# Finding the biaxial strain in the (0001) plane at which SiSnC2 (P3m1) reaches a chosen mean nearest-neighbour distance

The task is to find the biaxial strain in the (0001) plane at which SiSnC2 (P3m1) has a mean nearest-neighbour distance of 1.9838 Å, allowing a deviation of 0.0005 Å. To do so, we perform calculations with PBE in GPAW 26.7.0. In the present case, a calculation can be run at -1.5, -1, -0.5 and 0 % only.

The first run, at 0 %, gives 1.9867 Å. The current value is too high. From physics we expect the following: stretching a crystal usually moves its atoms apart. Following this, we continue with -0.5 % and obtain 1.9835 Å.

The value agrees with the target of 1.9838 Å within the tolerance, which concludes the search after two runs. An interpolation between the runs suggests that the value of exactly 1.9838 Å corresponds to roughly -0.453 %.